The task is to find the strain along [11-20] under uniaxial stress at which Li2ZnCdF6 (R3) has a volume per atom of 11.185 Å³, within 0.007 Å³, using PBEsol calculations in VASP. Here the choice is restricted: a run can be set up at 0, +0.8, +1.6 and +2.4 %, but nowhere else.

At 0 %, the starting point, the result is 11.108 Å³.

The result so far is too low, and physics points the way: stretching a crystal usually gives it more volume. Moving accordingly to +0.8 % gives 11.142 Å³.

The last two points, joined by a straight line, suggest about +1.81 %. Taking the nearest setting, +1.6 %, the result is 11.172 Å³.

The last step went the right way but not far enough, so the next run goes further, to +2.4 %. It gives 11.206 Å³.

The two neighbouring settings +1.6 % and +2.4 % straddle the target of 11.185 Å³, but neither result is close enough to count. The smaller miss belongs to +1.6 %, with 11.172 Å³. Joining the two results with a straight line puts the target at about +1.91 %.